## Finding the strain along [100] under uniaxial stress that gives FeCu2SnS4 (Fmm2) a chosen volume per atom

The goal is to find the strain along [100] under uniaxial stress that gives FeCu2SnS4 (Fmm2) a volume per atom of 19.077 Å³, within 0.004 Å³. Calculations with PBEsol in VASP are used for this. Results can be computed for 0, +0.5, +1 and +1.5 %, but not for any other setting.

A first run is made at 0 %. It gives 19.019 Å³. So far the result is too low. Since stretching a crystal usually gives it more volume, the next setting should be +1 %. The run with +1 % gives 19.079 Å³. This is within the tolerance. The search is complete. Interpolation between the runs suggests that 19.077 Å³ is reached exactly at about +0.967 %.